**Searching among crystals that contain lutetium for a crystal with a set transverse speed of sound**

I search 11 crystals that contain lutetium for a transverse speed of sound of 2.3 km/s, within 0.1 km/s, calculating each candidate in turn with MACE-MPA-0+D3(BJ) in MACE.

For each candidate, the mean nearest-neighbour distance from earlier calculations is:

```
candidate,mean nearest-neighbour distance (Å)
LuGaO3 (R3c),1.99
Lu2O3 (R-3c),2.17
Lu4SO5 (C2),2.19
LaLuO3 (C2/m),2.25
LaLuY2O6 (Cm),2.24
LuYAl2O6 (Imm2),1.95
LuSc2AlO6 (P-6m2),2.01
Lu3GaO6 (R3),2.08
Lu4S5O (Cm),2.47
LuYSi2O7 (C2),1.74
LuYO3 (R3c),2.19
```

For crystals that contain lutetium, earlier results link a larger mean nearest-neighbour distance to a lower value of transverse speed of sound in most cases. I pick candidates with this in mind.

I start with LaLuY2O6, which gives 2.6 km/s.

Above the target. A crystal with a larger mean nearest-neighbour distance comes next, LaLuO3 with 2.25 Å, giving 2.2 km/s.

This crystal meets the target, and I end the search.